### Selection from mercury-doped crystals by substitution energy

Which of 17 mercury-doped crystals has a substitution energy of 1.028 eV within 0.050 eV? To answer this, the substitution energy was calculated candidate by candidate using PET-OMAD-S in UPET.

The candidates and their distances to the site's neighbours, as obtained in earlier calculations, are as follows.

```
candidate	crystal structure	defect	mean distance to neighbours (Å)
CuH	wurtzite	Hg-doped, cell of 36 atoms	2.165
Mg3Au	P6_3/mmc	Hg-doped, cell of 32 atoms	2.961
SrGa2Au2	Cmme	Hg-doped, cell of 30 atoms	2.805
Zn2Cd2SeS3	P3m1	Hg-doped, cell of 32 atoms	2.546
Al2Co	P2/m	Hg-doped, cell of 24 atoms	2.729
Ga3AgAs2Se2	P-4m2	Hg-doped, cell of 32 atoms	2.658
InCoCuSb	Pmn2_1	Hg-doped, cell of 32 atoms	2.635
AlAs	rock salt	Hg-doped, cell of 32 atoms	2.740
AlIn2As3	Imm2	Hg-doped, cell of 30 atoms	2.612
GaAlP2	P-4m2	Hg-doped, cell of 32 atoms	2.497
AlIn4Sb4As	R3m	Hg-doped, cell of 30 atoms	2.759
Al2CdSe4	I4_1/amd	Hg-doped, cell of 28 atoms	2.609
GaAlAs2	P3m1	Hg-doped, −0.8% biaxial strain in the (0001) plane, cell of 36 atoms	2.577
GaCuSn2O6	R3	Hg-doped, cell of 40 atoms	2.367
InCuSe2	I-42d	Hg-doped, cell of 32 atoms	2.655
In2Au	antifluorite	Hg-doped, cell of 24 atoms	2.877
InP	wurtzite	Hg-doped, cell of 48 atoms	2.524
```

For mercury-doped crystals, earlier results indicate that the substitution energy tends to be lower when the distance to the site's neighbours is larger. This was used to select the next candidate.

Starting with Hg-doped InCoCuSb, the substitution energy comes out as 0.605 eV. This is below the target, so a crystal with a smaller distance to the site's neighbours was chosen next: Hg-doped InP, whose distance to the site's neighbours is 2.524 Å. It gives 1.022 eV. This crystal is the one sought, and the search ends after two runs.